Calculations with PBE in CP2K 2026.2 determine which pressure brings the minimum direct gap of Mg4GaCuO6 (P2/m) to 0.74 eV, within 0.01 eV. The crystal structures were relaxed beforehand with PBEsol. The available settings are restricted to 0, 2, 4 and 8 GPa.

A first calculation at 2 GPa gives 0.76 eV. Since the value is too high and its dependence on the setting is not yet known, a second run is made at 0 GPa. It gives 0.82 eV.

The value moved away from the target, so the setting is changed the other way, to 4 GPa. Result: 0.70 eV. The target of 0.74 eV lies between the results for 2 GPa and 4 GPa, two neighbouring settings, but neither result is within the tolerance. The search ends without a match. The closest result is 0.76 eV, from 2 GPa. A straight line between the two results reaches 0.74 eV at about 2.7 GPa.